## Crystals that contain indium: search by formation energy

Which of the 9 crystals that contain indium has a formation energy of -0.479 eV/atom, to within 0.060 eV/atom? Calculations with PBE in the unnamed code answer this, taking one candidate at a time.

Values of mean nearest-neighbour distance for the candidates, from earlier calculations:

| candidate | structure | mean nearest-neighbour distance (Å) |
|---|---|---|
| Ga4InBi5 | R3m | 2.8090 |
| AlInCu2O4 | P-3m1 | 1.9163 |
| ScInSiGeO7 | P1 | 1.7692 |
| AlGa2InSb4 | Cm | 2.7088 |
| In4SbN3 | P3m1 | 2.2687 |
| GaInS2 | P4/mmm | 2.7336 |
| Y2Ga5In | I4/mmm | 3.0646 |
| InCuO | Cmme | 2.0219 |
| InBi | CsCl type | 3.3797 |

Among crystals that contain indium, a larger mean nearest-neighbour distance has in earlier results mostly gone with a higher formation energy. The choice of candidates follows this rule.

1. Run 1: In4SbN3, 0.199 eV/atom.
2. The value is above the target, which calls for a smaller mean nearest-neighbour distance. ScInSiGeO7, at 1.7692 Å, gives -2.363 eV/atom.
3. A linear estimate gives about 2.1365 Å for the mean nearest-neighbour distance required. Among the candidates not yet calculated, InCuO is closest at 2.0219 Å. Its result is -0.466 eV/atom.

This is the crystal sought. The search is complete after three runs.